**Finding the strain along [110] under uniaxial stress that gives Ge (diamond) a chosen density**

At what strain along [110] under uniaxial stress does the density of Ge (diamond) reach 5.10 g/cm³, to within 0.01 g/cm³? We answer this with calculations using PBE in CP2K. The choice is restricted to -3.6, -2.4, -1.2 and 0 %, since these are the only settings at which a run can be made.

Our first calculation is made at 0 %. It gives 4.99 g/cm³.

So far the value is too low. Physics gives a clear hint here: stretching a crystal usually lowers its density. Following that hint, we move to −1.2 % and obtain 5.02 g/cm³.

A linear estimate from the last two runs puts the target near −4.4 %. The nearest setting we can use is −3.6 %, and it gives 5.10 g/cm³.

This is within the tolerance, and the search ends here after three runs.